This search looks for the biaxial strain in the (0001) plane at which the mean nearest-neighbour distance of Si4GeC5 (R3m) equals 1.890 Å within 0.001 Å. Each run is a PBE calculation in VASP. Calculations can be run at -1.5, 0, +1.5 and +3 %, but not at values in between or beyond these.

I start at 0 %, which gives 1.904 Å. At this point the result was too high. It is known that stretching a crystal usually moves its atoms apart, so the next run used -1.5 % and gave 1.890 Å. This result is close enough to the target of 1.890 Å, and I end the search after two runs.